This section reports on a search among 14 crystals of space group Cm that contain oxygen for one with a density of 8.818 g/cm³, with a tolerance of 0.200 g/cm³. Each candidate is calculated in turn with LDA in the unnamed code.

The table below gives the known mean atomic mass for every candidate.

```
candidate   mean atomic mass (u)
La2YScO6                      51
TiNb2VO8                      34
ScAlGa2O6                     31
ScAlIn2O6                     40
Ti2SnPb3O9                    65
La3YO6                        60
V3MoO8                        31
TiTaNbVO8                     42
TiNbVWO8                      42
ScAlGaInO6                    35
HfTi2Pb3O9                    69
NaLaZr2O6                     44
La3ScO6                       56
ZnBe5O6                       17
```

For crystals of space group Cm that contain oxygen, a higher mean atomic mass has mostly been accompanied by a higher density in earlier results. This relation is used to direct the search. The first candidate is ScAlGa2O6, whose density comes out as 4.886 g/cm³. Because the result is too low, a candidate with a higher mean atomic mass followed, namely HfTi2Pb3O9 with 69 u. The calculated value is 9.154 g/cm³. A straight line through the last two results places the target at a mean atomic mass of about 66 u. Of the remaining candidates, Ti2SnPb3O9 comes nearest, at 65 u, and it gave 8.743 g/cm³. The result matches the target of 8.818 g/cm³, so this is the crystal that was looked for.